Among 12 crystals of space group P3m1 that contain sulfur, we look for a formation energy of -0.61 eV/atom within 0.03 eV/atom. Candidates are run one after another, with LDA in CP2K 2026.2.

Here is the mean nearest-neighbour distance of each candidate, taken from earlier calculations.

| candidate | mean nearest-neighbour distance (Å) |
|---|---|
| Ga3InS4 | 2.3645 |
| Al2CuSnS5 | 2.4110 |
| HgPbTeS | 2.6877 |
| TiSnSeS3 | 2.4893 |
| Zn5CdS3O3 | 2.0616 |
| TiMoTe3S | 2.6121 |
| GaIn3Se2S2 | 2.5247 |
| Bi5SbS6 | 2.8005 |
| Zn6SeS5 | 2.3072 |
| Mg3HgSe2S2 | 2.4938 |
| TiSeS | 2.4234 |
| In8Te3Se3S2 | 2.6676 |

Earlier results show a trend for crystals of space group P3m1 that contain sulfur. A larger mean nearest-neighbour distance usually comes with a higher formation energy. We choose candidates with this in mind. First candidate: Zn6SeS5, with -0.89 eV/atom. Too low. Next is TiSnSeS3, whose mean nearest-neighbour distance is larger, at 2.4893 Å. The result is -0.91 eV/atom. TiSnSeS3 goes the wrong way, against the rule of thumb. The mean nearest-neighbour distance alone does not decide the result. Since the result is too low, the next candidate has a larger mean nearest-neighbour distance: In8Te3Se3S2, at 2.6676 Å, giving -0.43 eV/atom. Fitting a straight line to the last two results points to about 2.6007 Å in mean nearest-neighbour distance. Among those left, TiMoTe3S is nearest with 2.6121 Å. Its result is -0.62 eV/atom. This is the crystal we wanted. We stop here.